At which biaxial strain in the (001) plane does the in-plane stress of Mg2GeO4 (I-42d) reach -2.4 GPa, within 0.3 GPa? This was determined by PBEsol calculations in VASP. The available settings are limited to -3, -1.5, +1.5 and +3 %.

At +1.5 %, the initial calculation yields 1.8 GPa.
So far the value is too high. It is known that more stretching needs more tensile stress. The search therefore continues with -1.5 %, and the result is -1.7 GPa.
Moving in the same direction, the search continues at -3 %, as the previous step fell short. The result is -3.2 GPa.
The search ends without a setting that satisfies the tolerance. The target, -2.4 GPa, falls between the results for the adjacent settings -3 % and -1.5 %. Of these, -1.5 % comes closest, giving -1.7 GPa. Interpolating linearly, the target would be reached at approximately -2.2 %.